At which biaxial strain in the (001) plane the mean nearest-neighbour distance of ZnCd4Te5 (Imm2) reaches 2.7517 Å, within 0.0009 Å, is determined below by a series of r2SCAN calculations in VASP. The available runs are restricted to the settings -3, -2, -1 and 0 %.

The initial run is made at 0 % and gives 2.7626 Å. As the current value is too high and stretching a crystal usually moves its atoms apart, the search moves to -1 %. The result there is 2.7567 Å.

From the last two runs, a linear estimate puts the target at approximately -1.8 %. The next run is therefore at -2 %, the nearest setting available, and gives 2.7511 Å. With this result the target of 2.7517 Å is met within the tolerance, and the search ends.